Finding the pressure at which SrTe (rock salt) reaches a target mean nearest-neighbour distance

The task is to find the pressure at which SrTe (rock salt) has a mean nearest-neighbour distance of 3.299 Å, to within 0.003 Å. Calculations with PBEsol, performed in Quantum ESPRESSO 7.5, provide the answer. The setup permits calculations at 0, 0.5, 1 and 2 GPa, and no other values can be chosen.

The run at 2 GPa serves as a starting point and gives 3.245 Å. Because the current value is too low and pressure usually brings the atoms closer together, the setting is moved accordingly. The run at 1 GPa gives 3.271 Å. The last two runs suggest, by a linear estimate, a setting of about -0.08 GPa. The closest one available is 0 GPa, and it yields 3.300 Å. This agrees with the target of 3.299 Å within the tolerance, which concludes the search after three runs.